The task is to find the biaxial strain in the (110) plane at which GaAl3N4 (P-4m2) has a band gap of 3.034 eV, within 0.010 eV. The runs use PBEsol in ABINIT. At settings other than -3.6, -2.4, -1.2 and 0 %, no runs are possible.

Starting at -3.6 %, the result is 2.889 eV. Result of the first run: too low, at an extreme setting. That leaves the settings on one side only. Next: -2.4 %, which gives 2.966 eV.

From the last two runs, a linear estimate gives about -1.3 %. Of the settings available, -1.2 % is nearest: 3.036 eV. That result is close enough to the target of 3.034 eV, and the search stops after three runs.